## Search for the biaxial strain in the (001) plane that gives BeSO4 (I-4) a target minimum direct gap

The search concerns BeSO4 (I-4): which biaxial strain in the (001) plane gives a minimum direct gap of 7.182 eV, within 0.010 eV? It is carried out with LDA in GPAW. Structures were relaxed beforehand with PBEsol, not with the method used here. The available settings are limited to -2.4, -1.2, 0, +1.2 and +2.4 %.

The search begins at -1.2 %, which gives 7.123 eV. Too low. Since one run does not show which way to go, +1.2 % is tried next and gives 7.006 eV. A straight line through the last two runs reaches the target at about -2.4 %. The nearest available setting, -2.4 %, gives 7.179 eV. This result lies within the tolerance, so no further runs are needed. Total: three runs.